For SiO2 (P3_221), the aim is to find the biaxial strain in the (0001) plane at which the minimum direct gap becomes 6.76 eV, within 0.01 eV. This was done with r2SCAN+D3(BJ), using VASP. The relaxation of the structures was done separately, with PBEsol, before these calculations. I should say that runs are possible at -2, -1, 0, +1 and +2 % and at nothing in between.

The first run, at +2 %, gave 6.65 eV. Next comes +1 %, with a result of 6.70 eV. The reason for this choice is that the first run, at an end of the available settings, gave a value that was too low, which leaves only one side open. Drawing a straight line through the last two results puts the target at roughly −0.2 %. The closest setting I could use was 0 %, and it gave 6.75 eV. That meets the target within the tolerance, so there was no need to go further. In all, the search used three runs.